Of 8 crystals of space group Amm2, which reaches a Young's modulus of 112.5 GPa, within 3.0 GPa? Calculations with EAM in LAMMPS 22 Jul 2025 answer this, one candidate at a time.

Earlier calculations provide the mean nearest-neighbour distance listed below for each candidate.

```
candidate  mean nearest-neighbour distance (Å)
Fe3CoAuPd                                2.595
Fe3Ni5Pt8                                2.595
TiAl4Cu                                  2.784
Fe6CoPt                                  2.446
CoNi2Pd3                                 2.597
AgAu2Pt3                                 2.777
Fe6CoPd                                  2.473
Fe6CoNi                                  2.461
```

Earlier results for crystals of space group Amm2 show that a larger mean nearest-neighbour distance mostly goes with a lower Young's modulus. This guides the choice of candidates.

Starting with Fe6CoPt gives a Young's modulus of 225.0 GPa. This is too high, so the next candidate has a larger mean nearest-neighbour distance: AgAu2Pt3, with 2.777 Å. It gives 124.2 GPa. Too high. Next is a crystal with a larger mean nearest-neighbour distance: TiAl4Cu, at 2.784 Å. It gives 88.0 GPa. No candidate was found for the target of 112.5 GPa. The expected mean nearest-neighbour distance lies between 2.777 Å and 2.784 Å, as set by the results and the search rule, and no untried candidate has a value there. AgAu2Pt3 came closest, with 124.2 GPa.